For Ti2WGe6 (C222), we search for the share of Ge replaced by Si that yields a density of 7.9 g/cm³ within 0.1 g/cm³, running PET-OMAD-S calculations in UPET 0.3.1. We restrict the runs to 0, 33.3, 50, 83.3 and 100 %, and no intermediate settings are computed.

The search starts at 0 %, where the result is 8.7 g/cm³. With the first run at the edge of the range and its value too high, every remaining candidate lies on one side. The search turns to 33.3 % and obtains 7.9 g/cm³. The value now falls within the tolerance, which ends the search after two runs.